# Choice of the biaxial strain in the (001) plane for a prescribed mean nearest-neighbour distance of Ti3NbC4 (Pmmm)

Calculations with PBEsol (GPAW) are used to find the biaxial strain in the (001) plane that brings the mean nearest-neighbour distance of Ti3NbC4 (Pmmm) to 2.14 Å, within 0.01 Å. Calculations are available only at the following settings: -2.4, -1.2, 0, +1.2 and +2.4 %.

An initial run at 0 % gives 2.16 Å.

It is known that stretching a crystal usually moves its atoms apart. As the value so far is too high, the search moves to -1.2 %, which gives 2.14 Å.

The target of 2.14 Å is thus reached within tolerance after two runs.